## Screening crystals that contain vanadium for a target Fermi velocity

Here we search 10 crystals that contain vanadium for a Fermi velocity of 3.1 ×10⁵ m/s, allowing 0.1 ×10⁵ m/s either way. Every calculation is an LDA (VWN) run in FLEUR MaX-R8.1, made for one candidate before moving on. Before these calculations were made, each structure was relaxed using r2SCAN.

Each candidate's mean atomic mass is available in advance, and the values are set out below.

```
candidate  structure  mean atomic mass (u)
V2Mo          I4/mmm                 65.94
V3Re          P4/mmm                 84.76
NbVMo2         F-43m                 83.94
VW             Fd-3m                117.39
TaVW2           Pmmm                149.89
V2GeC           C2/m                 46.63
VWSiC           Pmm2                 68.72
VW              Cmmm                117.39
VWN2            Pmm2                 65.70
VH         rock salt                 25.98
```

Previous results for crystals that contain vanadium suggest that a higher mean atomic mass generally accompanies a higher Fermi velocity. The choice of candidate is guided by this.

The first candidate is TaVW2, whose Fermi velocity comes out at 5.0 ×10⁵ m/s.

Too high, so a lower mean atomic mass is wanted. We take V3Re (84.76 u), which yields 4.0 ×10⁵ m/s.

A straight line through the last two results puts the target at a mean atomic mass of about 26.14 u. Of the candidates left, VH (25.98 u) comes nearest, and it gives 3.1 ×10⁵ m/s.

This crystal is therefore the one we wanted, found after three runs.